Selecting one of the crystals of space group R-3m by its maximum zone-centre phonon frequency without LO shift

Which of 13 crystals of space group R-3m has a maximum zone-centre phonon frequency without LO shift of 2182.1 cm⁻¹, within 30.0 cm⁻¹? To answer this, we calculate the maximum zone-centre phonon frequency without LO shift of one candidate after another with PBEsol in Quantum ESPRESSO.

For all candidates, the mean atomic mass is known in advance. The values are as follows.

| candidate | mean atomic mass (u) |
|---|---|
| NaCu3O2 | 41 |
| GaCuO2 | 41 |
| Ba2TeS | 109 |
| BaTiF6 | 37 |
| KInS2 | 55 |
| Ba2SO | 81 |
| NaBrF2 | 35 |
| Cs2CdS2O6 | 49 |
| Y2ScGaN4 | 44 |
| HfZnN2 | 68 |
| KN3 | 20 |
| CsLaCl4 | 69 |
| Pb2TeSe | 155 |

For crystals of space group R-3m, earlier results indicate that the maximum zone-centre phonon frequency without LO shift is mostly lower where the mean atomic mass is higher. The choice of candidate is guided accordingly.

Starting with Ba2SO, we obtain 291.5 cm⁻¹. This is too low, so a crystal with a lower mean atomic mass is taken next: KN3, with a mean atomic mass of 20 u. It gives 2170.7 cm⁻¹. The value is within the tolerance of the target, and this crystal is the one sought.